Here we go through 15 crystals of space group R3m, calculating the Young's modulus of one at a time with PET-OMat-S in UPET, until one reaches 194.16 GPa within 9.00 GPa.

Here are the volumes per atom of the candidates, from calculations done before.

```
candidate       volume per atom (Å³)
Ta3WMo3                        16.75
CuHgTeS                        25.55
AlIn2As2P5                     23.79
TiAl2Ag                        16.83
LiFe3Co3Si3Ge                  11.81
K4ZnAsP                        36.25
Al2GaTlBAs5                    23.12
LiFe3Co3Si2Ge2                 12.06
ScAlIn2N4                      11.50
AlGa6As4P3                     22.48
Al2NiCu4Ag                     12.97
TiCoRu3Si10                    15.02
ZrVSiC                         13.90
SiGePbC                        20.45
Co3Ni3Pt                       11.76
```

In earlier results for crystals of space group R3m, a larger volume per atom usually came with a lower Young's modulus. The search makes use of this.

We start with SiGePbC, which gives 95.99 GPa.

We need a higher value, so we choose Co3Ni3Pt with its smaller volume per atom of 11.76 Å³. It gives 249.67 GPa.

From the last two results, a linear estimate suggests a volume per atom of about 14.90 Å³. We take TiCoRu3Si10, the nearest remaining crystal at 15.02 Å³, and get 129.20 GPa.

A straight line through the last two points reaches the target at a volume per atom near 13.26 Å³. The best match left is Al2NiCu4Ag, with a volume per atom of 12.97 Å³, which gives 88.40 GPa.

This goes against the rule of thumb, since Al2NiCu4Ag moved away from the target. The volume per atom is clearly not the only factor, and the search goes on. We need a higher value, so we choose LiFe3Co3Si3Ge with its smaller volume per atom of 11.81 Å³. It gives 204.01 GPa.

Since the value is too high, we move to LiFe3Co3Si2Ge2, which has a larger volume per atom (12.06 Å³). The result is 195.34 GPa.

This crystal is the one we were looking for.